Sought: a crystal among 12 films that contain arsenic whose ionisation energy is 4.90 eV, within 0.02 eV. The ionisation energy is obtained with PBEsol in the unnamed plane-wave code, for one candidate at a time.

For each candidate, the mean nearest-neighbour distance had already been calculated. These values are collected in the table below.

```
candidate           crystal structure                   film  mean nearest-neighbour distance (Å)
Al2GaIn2As5(11-20)                R3m                  6.2 Å                               2.4974
In6SbAs3P2(10-10)                P31m                  6.4 Å                               2.5743
AlB2AsP2(11-20)                  P3m1                  6.7 Å                               2.0314
SrZnCdAs2(11-20)                 P3m1                  4.3 Å                               2.6264
GaIn3As4(010)                      Cm                 10.6 Å                               2.5353
AlGaIn2As4(010)                    Cm                  8.3 Å                               2.4877
Ga4Sb2AsP(11-20)                    –  8 Å, P at the surface                               2.4493
GaInAs2(11-20)                    R3m                 12.5 Å                               2.4875
ZnSnAsP(010)                       Cc                  4.1 Å                               2.3825
Mn2As2O7(110)                    C2/m                  5.2 Å                               1.7649
ZnInAsSe(11-20)                   R3m                  8.3 Å                               2.4682
Al3InSb3As(11-20)                 R3m                  8.7 Å                               2.5722
```

Earlier results for films that contain arsenic show that those with a larger mean nearest-neighbour distance mostly have a lower ionisation energy. This was used to guide the choice of candidates.

The calculation for the first candidate, AlB2AsP2(11-20), yields 5.03 eV. The last value lies above the target. Moving to a larger mean nearest-neighbour distance, ZnSnAsP(010) (2.3825 Å) is calculated, and 5.21 eV is obtained. Against expectation, ZnSnAsP(010) gives a value further from the target. The mean nearest-neighbour distance thus does not account for everything, and further candidates are calculated. Since the value is too high, a candidate with a larger mean nearest-neighbour distance is chosen. Al3InSb3As(11-20) (2.5722 Å) gives 4.69 eV. A straight line through the last two results puts the target at a mean nearest-neighbour distance of about 2.4956 Å. Of the remaining candidates, Al2GaIn2As5(11-20) comes closest (2.4974 Å), and it gives 5.14 eV. A straight line through the last two results puts the target at a mean nearest-neighbour distance of about 2.5373 Å. Of the remaining candidates, GaIn3As4(010) comes closest with 2.5353 Å, and it gives 4.88 eV. A value of 4.88 eV is obtained for GaIn3As4(010), which meets the target after five runs.